## The work function of AlPt (P2_13) as a function of thickness of a film with (001) faces

We ask at which thickness of a film with (001) faces the work function of AlPt (P2_13) reaches 4.567 eV, within 0.010 eV, and answer with r2SCAN calculations in GPAW. Runs are available at 4.9, 7.3, 9.7 and 12.2 Å and at no other setting.

We start at 12.2 Å and obtain 4.490 eV. Because the first run sits at an extreme setting and falls short of the target, every remaining candidate lies on one side of it. The next run uses 9.7 Å and yields 4.530 eV.

The value moves toward the target without reaching it, so the next run goes further, to 4.9 Å, and yields 4.760 eV. Because 4.9 Å and 9.7 Å give values on either side of the target, we calculate at 7.3 Å, between them. It gives 4.563 eV. The value is close enough to the target, so the search concludes after four runs.